Among 15 crystals that contain oxygen, one is sought whose band gap equals 5.862 eV within 0.100 eV. The candidates are calculated one after the other with mBJ in VASP. The structures entering these calculations were taken from an earlier relaxation with PBEsol.

Already known for all candidates is the mean atomic mass, listed in the table below.

```
candidate  structure  mean atomic mass (u)
SrAu2O4       I4_1/a                 77.94
HfSiO4        P2_1/c                 45.10
ZnSnO3           R3c                 46.42
Sr2ScTaO6       Amm2                 49.71
SnSiO4        C222_1                 35.13
ZrSnO4            C2                 45.66
BaCu2O2     I4_1/amd                 59.28
ZrHfTi2O8       Imm2                 41.12
HfSn3O8         C222                 55.22
KRhO2           R-3m                 43.50
YScAl2O6          R3                 28.38
HfTiGe2O6       I4mm                 46.76
Y2Hf2O7        Fd-3m                 58.80
Sc2GaInO6      P-3m1                 37.04
ZnAl2O4       spinel                 26.19
```

Among crystals that contain oxygen, the band gap has in earlier results mostly fallen as the mean atomic mass rises, and the search is guided accordingly.

The first candidate is HfSiO4, whose band gap comes out as 4.853 eV.

The value is too low. Taking SnSiO4 next, whose mean atomic mass is 35.13 u and thus lower, gives 5.245 eV.

Since the value is too low, a candidate with a lower mean atomic mass is chosen, namely YScAl2O6 (28.38 u). The calculation gives 5.924 eV.

YScAl2O6 meets the target with 5.924 eV, after three runs in total.